CuSiSb2 (P4/mmm): the pressure that gives a volume per atom of 19.05 Å³ within 0.06 Å³ is sought. Each run uses PBEsol in Quantum ESPRESSO. The available settings are 0, 2, 4 and 6 GPa, and no others can be run.

First run at 0 GPa gives 19.47 Å³. As pressure lowers the volume per atom, a value that is too high calls for a step toward 2 GPa. That run gives 19.05 Å³. This result is close enough to 19.05 Å³, and the search ends.